Setting the volume per atom of ZrHfAl4C5 (R3m) by strain along [11-20] under uniaxial stress

Sought here is the strain along [11-20] under uniaxial stress at which ZrHfAl4C5 (R3m) attains a volume per atom of 12.03 Å³, within 0.01 Å³, as calculated with MACE-MPA-0 in MACE. Runs are restricted to -0.75, 0, +0.75 and +1.5 %, and no intermediate settings can be computed.

Starting at 0 %, the calculation yields 12.08 Å³. It is known that stretching a crystal usually gives it more volume. As the current value is too high, the next setting is −0.75 %, and it gives 12.04 Å³. Since the result falls within the tolerance of the target, the search ends.